The question addressed here is what shear strain ε_xy gives Si (diamond) a band gap of 0.17 eV, to within 0.02 eV. Each step is a calculation with PBEsol, carried out in the unnamed plane-wave code. The available settings are limited to 0, +0.29, +0.57, +0.86, +1.14, +1.43, +1.71 and +2 %.

Starting at 0 %, the value obtained is 0.47 eV. The first run used a setting at one end of the available range, and its value was too high. Only settings on one side therefore remain, and the next is +1.14 %, which gives 0.31 eV. From a linear estimate the target should lie at roughly +2.14 %. The run is made at +2 %, the closest available setting, and returns 0.11 eV. Drawing a straight line through the last two results puts the target near +1.74 %. At +1.71 %, the nearest setting available, the value is 0.18 eV. This meets the target within the tolerance, and the search finished after four runs.